We search 12 crystals that contain zinc for an effective electron mass of 0.087 mₑ, within 0.008 mₑ, running PBE in the unnamed code for one candidate at a time. We start from the band gap of each candidate, known from earlier calculations:

```
candidate             band gap (eV)
Zn2In2CdO6 (R3m)              0.435
ZnGeAsP (I2_12_12_1)          0.554
MgZnCd2S4 (Amm2)              1.769
Zn4Cd4SeS7 (P3m1)             1.149
ZnSe (P6_3mc)                 1.172
MgZn3Cd2Se3S3 (P31m)          0.970
Mg2ZnCd3Se2S4 (P3m1)          1.478
CaZnO2 (P-6m2)                0.770
Zn3TeS2 (I-4m2)               1.069
Mg4Zn3O7 (R-3m)               1.855
Mg2ZnGeO4 (R3m)               1.696
MgZnSi2P3N (P1)               1.430
```

The choice is guided by earlier results for crystals that contain zinc, where a larger band gap mostly went along with a larger effective electron mass.

We start with MgZnCd2S4. Its effective electron mass comes out as 0.187 mₑ. The last value is too high. A smaller band gap points to ZnSe, at 1.172 eV, which gives 0.091 mₑ. This crystal meets the target, and the search ends after two runs.